**Crystals of space group Cm: looking for a chosen band gap**

We look for a crystal with a band gap of 1.262 eV, give or take 0.100 eV, among 15 crystals of space group Cm. The band gap is computed for one candidate after another, with r2SCAN in the unnamed code. We took structures that had already been relaxed with PBE.

For every candidate, the mean atomic mass is known in advance. Here they are:

| candidate | mean atomic mass (u) |
|---|---|
| Y2TaAsO8 | 46.81 |
| Pd5Pt3Si8 | 83.88 |
| Sc2GaInO6 | 37.04 |
| TiVO4 | 27.13 |
| AlGa5N6 | 38.30 |
| Ta3Se2S2 | 109.27 |
| TiNb5C3N3 | 49.20 |
| Al2Ga3InN6 | 38.50 |
| MgHfO3 | 50.16 |
| Y2Al3BN6 | 29.47 |
| TaW5N6 | 98.68 |
| Al3Ga2BN6 | 26.27 |
| LaTa2AlS8 | 65.36 |
| MnFe4Pd11 | 90.56 |
| Al2GaAs3 | 58.08 |

Past results for crystals of space group Cm point the way: a higher mean atomic mass has mostly come with a smaller band gap, and the choice follows from that. First up is TaW5N6, with a band gap of 0.000 eV. That is too low, so a crystal with a lower mean atomic mass is next: Pd5Pt3Si8, whose mean atomic mass is 83.88 u. It gives 0.000 eV. Below the target. LaTa2AlS8 has a lower mean atomic mass, 65.36 u, and gives 1.196 eV. That matches the target of 1.262 eV, and the search ends after three runs.